We look for the biaxial strain in the (10-10) plane at which SiGe (P3m1) has a volume per atom of 21.7 Å³, within 0.1 Å³, using r2SCAN in the unnamed plane-wave code. Keep in mind that runs can be done only at -1, 0, +1 and +2 %.

We start at 0 % and obtain 21.4 Å³. The value so far is too low. Since stretching a crystal usually gives it more volume, the next run uses +2 %, which gives 22.1 Å³.

From the last two runs, a linear estimate places the target at about +0.9 %. At +1 %, the nearest available setting, we obtain 21.7 Å³. This meets the target of 21.7 Å³ within the tolerance, so no further runs are needed. In total the search took three runs.